## Search among films with (100) faces for a given ionisation energy

Among 10 films with (100) faces, one with an ionisation energy of 4.93 eV, within 0.03 eV, is sought. Each candidate gets its own PBEsol calculation in GPAW 26.7.0. Known band gap of the candidates, taken from earlier calculations:

\begin{tabular}{lrrr}
\hline
candidate & crystal structure & film & band gap (eV) \\
\hline
Ag2Se(100) & P2\_12\_12\_1 & 4.5 Å & 1.227 \\
MgTe3(100) & P-42\_1m & 3.9 Å & 0.911 \\
LiSbTe2(100) & P-42\_1m & 14.6 Å & 0.501 \\
Sc2GeTe4(100) & I-4m2 & 14.6 Å & 0.495 \\
In2CuAgS4(100) & I-4 & 11.2 Å & 0.984 \\
Cd2SeS(100) & Pmn2\_1 & 6.3 Å & 1.603 \\
KCuS2(100) & Cmcm & 8.1 Å & 0.311 \\
Ga4InAs5(100) & I-4 & 13.7 Å & 0.720 \\
Sr2MgWO6(100) & I4/m & 5.6 Å & 2.713 \\
KMg3In2Bi3(100) & – & 7 Å, In at the surface & 0.167 \\
\hline
\end{tabular}

In films with (100) faces, band gap is a useful guide, since earlier results mostly pair a larger band gap with a higher ionisation energy. First candidate: KMg3In2Bi3(100), with an ionisation energy of 4.54 eV. To raise the result, the next crystal has a larger band gap: In2CuAgS4(100), at 0.984 eV. Its calculation gives 5.13 eV. The last two results give a linear estimate of about 0.707 eV for the band gap. Among the remaining crystals Ga4InAs5(100) is closest, at 0.720 eV. It gives 4.97 eV. Linear estimate from the last two results: a band gap of about 0.654 eV. Next is LiSbTe2(100) (0.501 eV), the closest left, with 4.93 eV. This is the crystal sought, and the search ends.